For RuSi (CsCl type), the thickness of a film with (110) faces is varied until the calculated work function equals 4.92 eV within 0.01 eV. All runs use r2SCAN in the unnamed plane-wave code. Calculations are available only at the following settings: 4.1, 6.2, 8.2 and 10.3 Å.

A first calculation at 6.2 Å yields 4.88 eV. This is below the target. As a single run does not show in which direction to move, a second run is made at 8.2 Å. It gives 4.92 eV. The result is close enough to the target, and the search stops after two runs.